The aim is a formation energy of -0.4043 eV/atom, within 0.1000 eV/atom, among 11 crystals of space group I-4m2. Each candidate gets its own PBE calculation in CP2K. The table below collects the volume per atom of each candidate, known from previous calculations.

| candidate | volume per atom (Å³) |
|---|---|
| TiCoNiSi2 | 12.88 |
| LuTaO4 | 14.42 |
| Si4Ge2SnC3 | 15.67 |
| AlGa4As5 | 23.96 |
| Al2GaAs3 | 23.65 |
| GaIn2Sb3 | 34.72 |
| AlGa4N5 | 11.65 |
| LaLuV2O8 | 14.35 |
| Sc2GeSe4 | 23.91 |
| YTaSi2O8 | 11.22 |
| GaIn4SbAs4 | 30.01 |

Previous data on crystals of space group I-4m2 link a larger volume per atom to a higher formation energy in most cases, and that steers which candidate comes next.

Starting with LuTaO4, the result is -3.2360 eV/atom. The result lies below the target, so the search moves to a larger volume per atom. GaIn4SbAs4, at 30.01 Å³, gives -0.2195 eV/atom. With the value too high, AlGa4As5 comes next for its smaller volume per atom of 23.96 Å³, and it gives -0.3925 eV/atom. Close enough to -0.4043 eV/atom. This crystal is the one, found after three runs.